### Finding a crystal with a set density among crystals of space group Amm2 that contain oxygen

My aim is a crystal among 11 crystals of space group Amm2 that contain oxygen with a density of 7.11 g/cm³, give or take 0.10 g/cm³. I run r2SCAN calculations in VASP for one candidate after another.

The mean atomic mass of each candidate is already known and is listed below.

```
candidate,mean atomic mass (u)
ScPb2BiO6,76.4
Zr2SnPb3O9,71.1
KScHf2O6,53.7
MgHf4ZnO10,60.2
Zn3CdO4,46.6
Sr3HfTaNbO9,57.3
KYSn2O6,46.1
HfTiAl4O10,30.9
HfTiGe2O6,46.8
Ba3HfTi2O9,55.3
CaTi2PbO6,43.9
```

I used a trend from earlier results for crystals of space group Amm2 that contain oxygen. Those with a higher mean atomic mass mostly also have a higher density. I started with Ba3HfTi2O9. Its density comes out as 6.77 g/cm³. The value is too low. So the next pick is MgHf4ZnO10, whose mean atomic mass is higher, at 60.2 u. It gives 7.59 g/cm³. Drawing a straight line through the two latest results suggests a mean atomic mass of roughly 57.3 u. The closest remaining crystal is Sr3HfTaNbO9, at 57.3 u, which yields 7.10 g/cm³. This crystal meets the target of 7.11 g/cm³, and I stopped the search here.